Finding the pressure that gives AlGa (P4/mmm) a chosen lattice parameter c

Here we want to know what pressure brings the lattice parameter c of AlGa (P4/mmm) to 3.96 Å, within a tolerance of 0.01 Å. Each step is a calculation with PBE using GPAW. Keep in mind that runs can only be done at the following settings: 0, 2, 4, 6 and 8 GPa.

Our first try is at 6 GPa, and it gives 3.87 Å. So far the value is too low. Since pressure usually shortens the lattice parameters, the next setting should lie on the side this points to, so we try 2 GPa. It gives 3.92 Å. Next, we draw a straight line through the last two points. It meets the target near -1.2 GPa, so we run at 0 GPa, the closest setting, and get 3.96 Å. That is within the tolerance of the target, so the search is finished.